The task in this exercise is to find the pressure that brings the volume per atom of InGeBiTe4 (I-4m2) to 30.3 Å³, to within 0.2 Å³, using PBE as implemented in GPAW. Calculations are available only at the following settings: 0, 2, 4, 6 and 8 GPa.

To start, we try 0 GPa, which gives 32.9 Å³. So far the result is too high. We know that pressure lowers the volume per atom. Following that, the next run uses 4 GPa and yields 30.2 Å³. The search ends at 4 GPa with 30.2 Å³, after two runs.